One candidate at a time, HSE06@PBE calculations in GPAW give the electron affinity of 11 films with (100) faces that contain oxygen, until one reaches 2.277 eV within 0.100 eV. These calculations start from structures relaxed with another method, LDA.

Earlier calculations give the band gap of each candidate, listed below.

| candidate | crystal structure | film | band gap (eV) |
|---|---|---|---|
| AlGaO3(100) | C2/m | 17.3 Å | 5.200 |
| SiPbO4(100) | Pmn2_1 | 6.0 Å | 1.753 |
| SiO2(100) | P4_12_12 | 4.9 Å | 7.734 |
| AlGa3O6(100) | – | 12 Å, Al at the surface | 4.561 |
| YBiTeO2(100) | I4mm | 7.8 Å | 1.955 |
| TaNbO5(100) | Pmn2_1 | 9.5 Å | 4.077 |
| SnSiO4(100) | P-42_1m | 8.9 Å | 3.789 |
| ZrSi3O8(100) | Cmmm | 8.9 Å | 3.999 |
| Mg2ZnO3(100) | P2_1/m | 5.1 Å | 2.625 |
| Ga2O3(100) | C2/m | 11.8 Å | 4.183 |
| TaAlO4(100) | I-4m2 | 7.6 Å | 5.051 |

Earlier results for films with (100) faces that contain oxygen show that those with a larger band gap mostly have a smaller electron affinity. The search uses this to choose the next candidate.

The first run, for AlGa3O6(100), yields an electron affinity of 3.457 eV. Since the value is above the target, a crystal with a larger band gap is chosen next. This is AlGaO3(100), at 5.200 eV, and it gives 2.896 eV. To lower the result, the search moves to a larger band gap, choosing SiO2(100) (7.734 eV). Its result is 2.179 eV. This crystal meets the target of 2.277 eV, found after three runs.